12 crystals that contain cadmium are candidates. Goal: formation energy −1.8684 eV/atom within 0.0600 eV/atom. The formation energy of each is computed in turn with PBEsol in SIESTA. The table lists the mean atomic mass of each candidate, known beforehand.

```
candidate,structure,mean atomic mass (u)
Sr2CdWO6,Imm2,56.7
MgZnCd4N4,P4/mmm,59.5
Li6CdBr8,Fm-3m,52.9
Cd3TeSe2,Immm,103.8
Cd4SnSe3S2,R-3m,86.9
Na3Li3CdBr8,C2/m,56.1
CdHg3TeS3,P3m1,117.2
AlIn3Cd2O8,R-3m,51.7
CdAg2SiSe4,I-4,84.0
Cd4TeSe3,P-43m,101.8
MgCdHgSe3,P3m1,95.7
GaCd2AgS4,Pmn2_1,66.3
```

Guide for the choice: in earlier results on crystals that contain cadmium, those with a higher mean atomic mass mostly had a higher formation energy.

First candidate: Cd4TeSe3. Its formation energy is −0.4844 eV/atom. Too high. Next is MgZnCd4N4, with the lower mean atomic mass of 59.5 u, giving 0.1341 eV/atom. MgZnCd4N4 moves the value away from the target. The rule of thumb fails here, and mean atomic mass is not the only factor. The search continues. A candidate with a lower mean atomic mass should bring the value down. The next one is AlIn3Cd2O8, whose mean atomic mass is 51.7 u, and it gives −1.8547 eV/atom. This is the crystal that was sought. The search ends.